Calculations with PBE in VASP are used to find a suitable biaxial strain in the (0001) plane for Sc3Al2N5 (R-3m). The target is a mean nearest-neighbour distance of 2.186 Å. The tolerance is 0.001 Å. Only the settings 0, +0.8, +1.6 and +2.4 % are available for runs.

The starting setting is 0 %. The calculated value there is 2.156 Å.

The value so far is too low. Since stretching a crystal usually moves its atoms apart, the next setting is taken from the side this points to. That setting is +0.8 %. It gives 2.166 Å.

The last two results define a straight line. This line meets the target at about +2.40 %. The next run uses the nearest setting, +2.4 %, and gives 2.186 Å.

The target of 2.186 Å is reached within the tolerance. The search stops after three runs.